Tuning the lattice parameter a of Ta2NbVC3 (R3m) through the pressure

The question is at which pressure the lattice parameter a of Ta2NbVC3 (R3m) reaches 3.0481 Å, within 0.0020 Å. It is answered by PBEsol calculations in VASP 6.6.1. Runs may be carried out at 0, 5, 10 and 15 GPa, and at no other settings.

The search is started at 0 GPa, where 3.0789 Å results. Because pressure usually shortens the lattice parameters, a value that is too high indicates on which side the next setting should lie. The setting 5 GPa was taken and yielded 3.0624 Å. Linear estimation from the last two runs points to about 9.3 GPa, so 10 GPa is used as the nearest setting. This yields 3.0471 Å. The target of 3.0481 Å is reached within the tolerance. No further settings were tried.